**A target mean nearest-neighbour distance among crystals that contain tellurium**

Which of 13 crystals that contain tellurium comes to a mean nearest-neighbour distance of 2.989 Å, within 0.020 Å, is found by calculating the candidates one after another with PBE in SIESTA. The mean atomic mass needs no new calculation, since it is known for every candidate. Here it is.

<table>
<tr><th>candidate</th><th>mean atomic mass (u)</th></tr>
<tr><td>Pb3TeSeS (Cm)</td><td>143</td></tr>
<tr><td>InTe (CsCl type)</td><td>121</td></tr>
<tr><td>Y2SbTe2S (P-3m1)</td><td>98</td></tr>
<tr><td>InAgTeS (P1)</td><td>96</td></tr>
<tr><td>Sc2GeTe3Se (Imm2)</td><td>89</td></tr>
<tr><td>AlCuTe2 (P3m1)</td><td>86</td></tr>
<tr><td>ZnCd4Te3S2 (R3m)</td><td>96</td></tr>
<tr><td>LiHgTe (Pnma)</td><td>112</td></tr>
<tr><td>MgZn5Pb2Te8 (P3m1)</td><td>112</td></tr>
<tr><td>K2TeCl6 (Fm-3m)</td><td>46</td></tr>
<tr><td>Na2YTe2F (Cmmm)</td><td>68</td></tr>
<tr><td>Cd3Te2Se (P6_3mc)</td><td>112</td></tr>
<tr><td>Mg2Zn2Te3Se (Fmm2)</td><td>80</td></tr>
</table>

In earlier results for crystals that contain tellurium, the mean atomic mass and the mean nearest-neighbour distance have mostly risen together, so that a higher mean atomic mass meant a larger mean nearest-neighbour distance. The search follows this trend.

For InTe, tried first, the mean nearest-neighbour distance is 3.399 Å. Too high, so we move to a lower mean atomic mass. The choice is Mg2Zn2Te3Se, whose mean atomic mass is 80 u, and its result is 2.630 Å. A straight line through the last two results puts the target at a mean atomic mass of about 99 u. Of the candidates left, Y2SbTe2S comes nearest (98 u), and it gives 2.990 Å. The target of 2.989 Å has now been reached closely enough, and this crystal ends the search after three runs.